Which of 9 crystals of 5 elements has an effective electron mass of 0.39 mₑ, within 0.03 mₑ? The effective electron mass is calculated with WC in SIESTA, one candidate at a time. Previous calculations provide the following band gap for the candidates.

```json
[
  {"candidate": "Sc4AlGa2InN8", "structure": "Cm", "band gap (eV)": 0.83},
  {"candidate": "ScAlGaInS6", "structure": "R3", "band gap (eV)": 1.38},
  {"candidate": "Mg2ZnAl3Sb3Te3", "structure": "Cm", "band gap (eV)": 1.40},
  {"candidate": "MgZn2CdSeS3", "structure": "Cm", "band gap (eV)": 1.84},
  {"candidate": "ZrHfTiGeO8", "structure": "Pmmm", "band gap (eV)": 1.38},
  {"candidate": "KMg2Zn2AsO3", "structure": "Amm2", "band gap (eV)": 0.65},
  {"candidate": "Zr2HfTiSO7", "structure": "C2", "band gap (eV)": 1.81},
  {"candidate": "ScAlGaBiO6", "structure": "R3", "band gap (eV)": 2.75},
  {"candidate": "Li3AlGa2S3O3", "structure": "P1", "band gap (eV)": 2.29}
]
```

For crystals of 5 elements, earlier results link a larger band gap to a larger effective electron mass in most cases. Candidates are chosen with this in mind.

First, Zr2HfTiSO7 is calculated. Result: 0.86 mₑ. Too high. A crystal with a smaller band gap is chosen, Sc4AlGa2InN8 (0.83 eV), and gives 0.39 mₑ. The crystal meets the criterion, so no further candidate is needed. Total: two runs.